The question is which of 8 single layers that contain carbon has an electron affinity of 2.83 eV, within 0.10 eV. The electron affinity was calculated for one candidate at a time, with PBE+D3(BJ) in VASP 6.6.1. For each candidate, the mean nearest-neighbour distance from earlier calculations is as follows.

| candidate | mean nearest-neighbour distance (Å) |
|---|---|
| GeSnC2 | 1.927 |
| Ge3SnC4 | 1.905 |
| GeC | 1.880 |
| Ti2CO2 | 1.878 |
| SnC | 2.077 |
| GeSn3C4 | 1.974 |
| Ge2CO2 | 1.847 |
| MnC2O6 | 1.361 |

The choice of the next candidate is guided by earlier results for single layers that contain carbon, in which a larger mean nearest-neighbour distance mostly coincided with a smaller electron affinity.

1. For the first candidate, MnC2O6, the electron affinity comes out as 6.73 eV.
2. That is too high, so the next candidate should have a larger mean nearest-neighbour distance: GeC, at 1.880 Å. It gave 2.74 eV.

This is the crystal in question, and the search ends after two runs.